# Search over biaxial strain in the (0001) plane for the target in-plane stress of BaLiAs (P-6m2)

The goal is the biaxial strain in the (0001) plane that brings the in-plane stress of BaLiAs (P-6m2) to 1.5 GPa, with a tolerance of 0.2 GPa. The runs use r2SCAN in VASP. The available runs cover -2.4, -1.2, +1.2 and +2.4 % and no other settings.

A first run at -1.2 % returns -1.2 GPa.

The current result is too low, and more stretching needs more tensile stress. The next run therefore uses +2.4 % and yields 2.0 GPa.

The target lies between the results at -1.2 % and +2.4 %, so the next run uses +1.2 %, between the two. It gives 1.1 GPa.

The target of 1.5 GPa lies between the results for +1.2 % and +2.4 %, which are neighbouring settings, but neither result falls within the tolerance. The closest is +1.2 %, with 1.1 GPa. A straight line between the two results reaches the target at about +1.7 %.